**Choosing the pressure for a target band gap in Mg3Zn2O5 (I4/mmm)**

We want to know at what pressure the band gap of Mg3Zn2O5 (I4/mmm) comes to 2.305 eV, give or take 0.030 eV. To find out, we run WC in Elk 10.4.9. Structure relaxation was done beforehand, using PBE. You can pick from 0, 5, 10 and 20 GPa, and no other settings are possible for the runs.

Starting at 0 GPa, we obtain 2.007 eV. The first run, at the outermost setting, gave a value that is too low. With that, the search can only move in one direction. Next comes 10 GPa, with a result of 2.291 eV. That is close enough to 2.305 eV, and the search ends after two runs.